At which biaxial strain in the (0001) plane does the minimum direct gap of WS2 (P6_3/mmc) come to 1.621 eV, within 0.030 eV? Calculations with PBE+D3(BJ), run in VASP, are used to answer this. Runs are restricted to the settings 0, +1.5, +3 and +4.5 %.

A first run at 0 % gives 1.835 eV. An extreme setting was used first and produced a result above the target. Only one side of the range is left to search. +3 % gave 1.470 eV. A linear estimate from the last two runs puts the target near +1.8 %. The closest setting available is +1.5 %, which gives 1.639 eV. This result lies within the tolerance, so no further runs are needed. Total: three runs.

The runs are collected in the following table, in the order in which they were carried out.

```
strain (%)  minimum direct gap (eV)
0                             1.835
3                             1.470
1.5                           1.639
```